This work finds, by PBEsol calculations with Quantum ESPRESSO 7.5, the biaxial strain in the (001) plane for which the transverse speed of sound of ZnO (zinc blende) equals 2.527 km/s to within 0.005 km/s. We considered exclusively the values -2, -1, 0, +1 and +2 %.

At 0 %, the initial calculation yields 2.603 km/s. Above target after one run, the search continues at +1 %, with a result of 2.621 km/s. Going back the other way to −1 % gives 2.571 km/s. Linear estimation from the last two points suggests about −2.8 %, so −2 % is run next, yielding 2.525 km/s. The result agrees with the target of 2.527 km/s within the tolerance, and the search is complete.

Below, the runs appear in the order in which they were made.

```
strain (%)  transverse speed of sound (km/s)
0                                      2.603
1                                      2.621
−1                                     2.571
−2                                     2.525
```